Tuning the density of TiN (rock salt) by share of Ti replaced by Cr

The aim of this search is to find the share of Ti replaced by Cr at which the density of TiN (rock salt) reaches 5.545 g/cm³, within 0.030 g/cm³. Each setting is checked by a calculation with PBEsol in the unnamed code. Runs are possible only at the following settings: 0, 25, 50 and 75 %.

The search begins at 25 %, where the calculation gives 5.745 g/cm³. This is too high, and a single run does not show which way the setting should move, so a second run follows at 75 %. It gives 6.179 g/cm³. From the last two points, a linear estimate places the target at roughly 2 %. The run at 0 %, the closest setting on offer, returns 5.531 g/cm³. This meets the target within the allowed tolerance, and the search ends with three runs in total.

The table below lists every run described above, in the order in which it was made.

<table>
<tr><th>share replaced (%)</th><th>density (g/cm³)</th></tr>
<tr><td>25</td><td>5.745</td></tr>
<tr><td>75</td><td>6.179</td></tr>
<tr><td>0</td><td>5.531</td></tr>
</table>